### Tuning the strain normal to the plane of InP (wurtzite) by biaxial strain in the (0001) plane

The aim was to find the biaxial strain in the (0001) plane at which InP (wurtzite) attained a strain normal to the plane of -1.1 % within 0.1 %. Calculations were performed with PBEsol in VASP. Only the settings -2, -1, +1 and +2 % were available for the calculations.

The search began at +1 %, which gave -0.5 %.
The next step followed from the fact that a crystal that is stretched in a plane usually gets thinner across it. Given that the value so far was too high, +2 % was evaluated and produced -1.1 %.
The target of -1.1 % was thus met within the tolerance, and no further runs were made.